At which biaxial strain in the (001) plane the band gap of AgHgSI (Pmma) comes to 2.747 eV, within 0.008 eV, is settled here by calculations with DSH in VASP 6.6.1. Before these calculations, all structures were relaxed with r2SCAN. Only the settings 0, +0.8, +1.6 and +2.4 % were available for the runs.

A first run is made at 0 % and gives 2.687 eV. Because the opening run already used the outermost setting and came out too low, the search could move in one direction only. The next run used +1.6 %, with the result 2.768 eV. Choosing +0.8 %, which lies between 0 % and +1.6 %, where the target is bracketed, gives 2.730 eV. Neither of the adjacent settings +0.8 % and +1.6 % meets the tolerance, although the target of 2.747 eV lies between their results. The closest result belongs to +0.8 %, with 2.730 eV. A linear estimate between the two puts the crossing at roughly +1.16 %.